For SiSnC2 (R3m), the thickness of a film with (11-20) faces giving a mean nearest-neighbour distance of 1.926 Å within 0.002 Å is searched for, using PET-OMat-S as implemented in UPET 0.3.1. The settings considered here are restricted to 5, 6.7, 8.4 and 10 Å.

The first run, at 5 Å, yields 1.845 Å. The first calculation used the setting at one end of the range and gave a value below the target. The search was accordingly restricted to the remaining side, where 6.7 Å yielded 1.907 Å. The last step went in the right direction but not far enough, so 10 Å is tried next. It gives 1.926 Å. The target is thus reached within the tolerance, and the search was completed after three runs.